**The energy above the undeformed crystal of TiPt3 (Cu3Au type) as a function of biaxial strain in the plane normal to [111]**

To determine the biaxial strain in the plane normal to [111] that gives TiPt3 (Cu3Au type) an energy above the undeformed crystal of 32 meV/atom (within 2 meV/atom), I performed calculations with PBE in the unnamed plane-wave code. Calculations are available only at the following settings: -2.5, -2, -1.5, -1 and -0.5 %.

At -0.5 %, the starting point, the result is 1 meV/atom. It is known that the energy rises as the crystal is deformed further. With the current value too low, this points me towards -1 %, where the result is 5 meV/atom. The direction was right, the distance too small. Going on to -1.5 %, I find 11 meV/atom.

That step was in the right direction but too short. The next run, further on at -2 %, gives 19 meV/atom. Since the last change brought the value closer but not close enough, I went further, to -2.5 %, where the result is 31 meV/atom. This lies within the tolerance of the target, so I end the search here, after five runs.